The aim is a mean nearest-neighbour distance of 1.9865 Å (tolerance 0.0010 Å) for B5As2P3 (R3m), to be reached by adjusting the biaxial strain in the (0001) plane. All runs are carried out with VASP 6.6.1 at the r2SCAN level. Calculations are available only at the settings 0, +1, +2 and +3 %.

The search is begun at 0 %, where 1.9825 Å is found.

So far the value is too low. It is known that stretching a crystal usually moves its atoms apart, and the search is therefore moved to +2 %, where 1.9954 Å results.

The last two runs, joined by a straight line, put the target at roughly +0.6 %. The run is made at +1 %, the nearest available setting, and gives 1.9889 Å.

Although the target of 1.9865 Å lies between the results for the adjacent settings 0 % and +1 %, both results are outside the tolerance, and the search is closed without a match. The closest value, 1.9889 Å, is obtained at +1 %. Interpolating linearly between the two results gives about +0.6 % for the target.

In the table below, each run is given in the order in which it was performed.

```json
[
  {"strain (%)": 0, "mean nearest-neighbour distance (Å)": 1.9825},
  {"strain (%)": 2, "mean nearest-neighbour distance (Å)": 1.9954},
  {"strain (%)": 1, "mean nearest-neighbour distance (Å)": 1.9889}
]
```